At which biaxial strain in the (001) plane does the strain normal to the plane of Si2Ge3Sn (Cc) reach 0.292 % within 0.060 %? Determined by calculations with r2SCAN in VASP. Only the settings -1.5, -0.75, +0.75 and +1.5 % are available for runs.

First run at +0.75 % gives -0.277 %. Current value: too low. Because a crystal that is stretched in a plane usually gets thinner across it, the search moves to -0.75 % and obtains 0.281 %. That matches 0.292 % within tolerance, and the search stops here, after two runs.